**Finding the strain along the line at right angles to a shortest lattice vector under uniaxial stress that gives Bi3SbSe6 (single layer) a chosen minimum direct gap**

We seek the strain along the line at right angles to a shortest lattice vector under uniaxial stress at which Bi3SbSe6 (single layer) has a minimum direct gap of 0.96 eV, within 0.01 eV. The calculations use PBEsol in GPAW. Only the following settings can be computed: -1, 0, +1 and +2 %.

First run: at 0 %, the value is 1.04 eV.

The value is too high. With one run, the direction is unclear. We add a run at +2 %, with result 0.96 eV. The result is close enough to 0.96 eV. No further run is needed.